Which of 11 crystals of space group R-3c has a band gap of 1.82 eV, within 0.20 eV, is determined by calculating the band gap for one candidate at a time with LDA in CP2K. The crystal structures had been relaxed beforehand with r2SCAN.

The table below lists the known mean atomic mass of each candidate.

```
candidate,mean atomic mass (u)
CdCO3,34.48
Zr3C,71.42
NiF3,28.92
MnCO3,22.99
LaCrSe3,85.56
Zr3O,72.42
LaGaO3,51.33
Al2O3,20.39
In2Se3,93.31
NiCO3,23.74
GaBO3,25.71
```

A trend is known from earlier results for crystals of space group R-3c: a higher mean atomic mass mostly goes with a smaller band gap. It is applied here to guide the choice.

A value of 0.73 eV is calculated for the first candidate, NiCO3. As the last value lies below the target, Al2O3, with a lower mean atomic mass of 20.39 u, follows. It yields 6.13 eV. A higher mean atomic mass is sought because the last value is too high. The candidate MnCO3 (22.99 u) is taken and gives 1.86 eV. This is the crystal that was looked for. The search is concluded after three runs.